Calculations with PET-OMAD-S in UPET were run to find the biaxial strain in the (001) plane that brings the volume per atom of YAl3O6 (C2/m) to 11.20 Å³, within 0.03 Å³. Runs are restricted to -3.6, -2.4, -1.2 and 0 %, and no intermediate settings can be computed.

A first run at 0 % results in 11.39 Å³.

Because stretching a crystal usually gives it more volume, a value that is too high calls for a move toward −1.2 %. The run there gives 11.21 Å³. With this, the search is complete after two runs.